The task is to find the pressure at which Li4GeCO6 (C2) has a change in volume per atom of -6.682 %, to within 0.500 %. The change in volume per atom is calculated with SevenNet-l3i5 in SevenNet 0.13.0. Runs are possible at 4, 8, 12 and 16 GPa and at no other setting.

A first run is made at 16 GPa, and it gives -16.709 %. Next comes 8 GPa, which gives -10.789 %. It is chosen because the first run, made at the extreme setting, gave a value that was too low, so only settings on the opposite side are left to try.

A straight line through the last two runs reaches the target at about 2.5 GPa. The nearest available setting is 4 GPa, which gives -6.455 %. That result is close enough to -6.682 %, and the search stops after three runs.